At which biaxial strain in the (001) plane does the density of K3SbS4 (Cmc2_1) come to 2.399 g/cm³, within 0.006 g/cm³? Calculations with PBE in VASP 6.6.1 answer this. Runs are possible at -1, 0, +1 and +2 % only.

The first run, at 0 %, gives 2.476 g/cm³.

The current value is too high. It is known that stretching a crystal usually lowers its density. This points the search to +2 %, and the run there gives 2.400 g/cm³. This meets the target of 2.399 g/cm³ within the tolerance, so no further run follows.